Finding the share of O replaced by S that gives LaCO (C2/m) a chosen electronic permittivity

At what share of O replaced by S does the electronic permittivity of LaCO (C2/m) come to 5.4, give or take 0.1? This search answers the question with r2SCAN+D3(BJ) calculations run in the unnamed plane-wave code. The atomic positions and cell shapes had already been relaxed with r2SCAN, not with the method used for these calculations. Runs are available at 0, 25, 50, 75 and 100 % and at no other settings.

The search opens with a run at 100 %, which gives 5.9.
With the first run at a limit of the range and its value too high, the remaining choices all lie on one side. The run at 75 % yields 5.3.
The result is close enough to the target of 5.4, and no further runs are needed.